We want the biaxial strain in the (0001) plane at which SnS2 (CdI2 type) has a static permittivity of 14.3, to within 0.1. The runs use PBE+D3(BJ) in VASP 6.6.1. The available settings are -2.4, -1.6, -0.8 and 0 %. There are no runs at any other setting.

The first run is at 0 % and gives 15.4. We started at one end of the settings and landed too high. So the search continues on the only side left, with −0.8 %, giving 15.0.

Draw a straight line through the last two points: it hits the target near −2.20 %. We take −2.4 %, the closest setting, and get 14.3. That meets the target of 14.3 within the tolerance, which ends the search.